At what share of Ge replaced by Si does Ge5Sn3 (R3) reach a volume per atom of 25.45 Å³, within 0.10 Å³? I addressed this with a series of SevenNet-0 calculations in SevenNet. Calculations can be carried out only at the following settings: 0, 20, 60, 80 and 100 %.

I began at 80 % and obtained 24.05 Å³.

With the result below the target and no direction yet known, I tried 20 % next, which gave 25.49 Å³.

This lies within the tolerance around the target of 25.45 Å³, so I ended the search after two runs.

Interpolating between the runs, exactly 25.45 Å³ would be reached at about 21.7 %.